The task: find the strain along [001] under uniaxial stress that gives KNaAl2Te4 (I422) a volume per atom of 29.89 Å³, within 0.05 Å³. We calculate with PBEsol in the unnamed code. The runs exist for -3, -1.5, 0, +1.5 and +3 %, and for no other settings.

We begin with -1.5 %. This gives 29.32 Å³. Here stretching a crystal usually gives it more volume. Our result is too low, so +1.5 % is the sensible next step. It yields 29.86 Å³. The result is within the tolerance, so no further run is needed.